We want to find, among 15 titanium-doped crystals, a crystal whose substitution energy is -3.01 eV, allowing 0.20 eV. The substitution energy is calculated for one candidate after another with PBEsol in Quantum ESPRESSO 7.5. The following table lists the change in volume per atom for each candidate, taken from earlier calculations.

| candidate | crystal structure | defect | change in volume (%) |
|---|---|---|---|
| CrF3 | R-3c | Ti-doped, cell of 32 atoms | 2.96 |
| ZrO2 | I4_1/amd | Ti-doped, cell of 30 atoms | -2.08 |
| TaNbCr4 | F-43m | Ti-doped, cell of 24 atoms | -0.44 |
| NbN | WC type | Ti-doped, cell of 36 atoms | -0.63 |
| ScAl2 | cubic Laves | Ti-doped, cell of 24 atoms | -1.52 |
| Hf4N3 | R3m | Ti-doped, cell of 28 atoms | -1.02 |
| VMo3N4 | P-3m1 | Ti-doped, cell of 32 atoms | 0.57 |
| ScN | rock salt | Ti-doped, cell of 32 atoms | -1.41 |
| InN | wurtzite | Ti-doped, cell of 36 atoms | -0.97 |
| TaNbAl6 | P4/mmm | Ti-doped, cell of 32 atoms | -0.03 |
| VBS4 | I-4 | Ti-doped, cell of 30 atoms | 0.50 |
| HfMo2 | cubic Laves | Ti-doped, cell of 24 atoms | -0.75 |
| TaCd3 | P4/mmm | Ti-doped, +0.5% biaxial strain in the (001) plane, cell of 32 atoms | 0.03 |
| MgZn2 | cubic Laves | Ti-doped, cell of 24 atoms | -1.46 |
| Sc3In2N5 | C2/m | Ti-doped, cell of 30 atoms | -0.97 |

Earlier results for titanium-doped crystals show that those with a larger change in volume per atom mostly have a lower substitution energy, and this guides the choice.

The first candidate is Ti-doped ZrO2, and its substitution energy comes out as 1.30 eV. Too high. The next candidate, Ti-doped CrF3, has a larger change in volume per atom of 2.96 % and gives -3.10 eV. The search is complete after two runs, since this crystal meets the requirement.